The aim of this numerical experiment is to find the pressure at which the lattice parameter a of ErSc (WC type) reaches 3.22 Å, within 0.01 Å, using PBEsol calculations in VASP. Runs are available at 0, 2, 4, 6 and 8 GPa and at no other setting.

At 0 GPa, the starting point of the search, the result is 3.36 Å. As the current result is too high and pressure usually shortens the lattice parameters, the search continues on the side this indicates, with 2 GPa. That run gives 3.31 Å. Fitting a straight line to the last two results suggests a setting of about 5.6 GPa. The run at 6 GPa, which is closest to this estimate, gives 3.22 Å. That is close enough to the target, so the search stops at this point, having taken three runs.